Search among crystals of space group P6_3/mmc that contain germanium for a given volume per atom

Task: among 11 crystals of space group P6_3/mmc that contain germanium, find one with a volume per atom of 18.27 Å³, within 0.40 Å³. Method: PBE. Program: VASP 6.6.1. One candidate per run.

Known mean atomic mass of the candidates:

\begin{tabular}{lr}
\hline
candidate & mean atomic mass (u) \\
\hline
SiGe2 & 58 \\
GeBi3 & 175 \\
Ge3Sn2 & 91 \\
Ru2SiGe3 & 75 \\
GaGeSb2 & 96 \\
ScGeH & 40 \\
ZrHf2Ge2 & 119 \\
GeBP2 & 36 \\
GeSe2 & 77 \\
Ge2H & 49 \\
Si3Ge2 & 46 \\
\hline
\end{tabular}

Earlier results for crystals of space group P6_3/mmc that contain germanium show a trend. Those with a higher mean atomic mass mostly have a larger volume per atom. This guides the choice of candidates. The first candidate, GeSe2, gives 22.49 Å³. Above the target. Next candidate: ScGeH, with a lower mean atomic mass of 40 u. Result: 14.47 Å³. A straight line through the last two results puts the target at a mean atomic mass of about 58 u. Of the candidates left, SiGe2 comes nearest with 58 u, and it gives 17.99 Å³. It meets the target of 18.27 Å³ within the tolerance. The search stops after three runs.